## Locating the biaxial strain in the (001) plane at which YScGa4N6 (Cm) attains a given strain normal to the plane

The aim here is to find the biaxial strain in the (001) plane for which YScGa4N6 (Cm) has a strain normal to the plane of 2.19 %, within 0.20 %, using PBE calculations in Quantum ESPRESSO. Runs are limited to -2.4, -1.2, +1.2 and +2.4 %, and no intermediate settings are available.

At -1.2 %, the starting point, the result is 1.13 %. So far the value is too low. It is known that a crystal that is stretched in a plane usually gets thinner across it. The search therefore moves to -2.4 %, which gives 2.27 %. This agrees with the target of 2.19 % within the tolerance, and the search ends after two runs. The interpolated setting for exactly 2.19 % is about -2.32 %.